At which biaxial strain in the (001) plane does the strain normal to the plane of Li3Co4O4F3 (I4/mmm) reach 2.158 %, within 0.500 %? Calculations with PBE in VASP 6.6.1 answer the question. Calculations are available only at -2, -1, +1 and +2 %.

The search begins at +2 %, which gives −1.779 %.
The value found up to this point is too low. A crystal that is stretched in a plane usually gets thinner across it, so the search moves to −1 %, where the result is 1.023 %.
On a straight line through the last two runs, the target falls at roughly −2.2 %. The next run is therefore at −2 %, which gives 3.572 %.
The search ends without a match. Between −2 % and −1 %, two adjacent settings, the result crosses the target of 2.158 %, although neither comes within the tolerance. Of the two, −1 % comes closest with 1.023 %. Interpolating linearly gives a setting of about −1.4 %.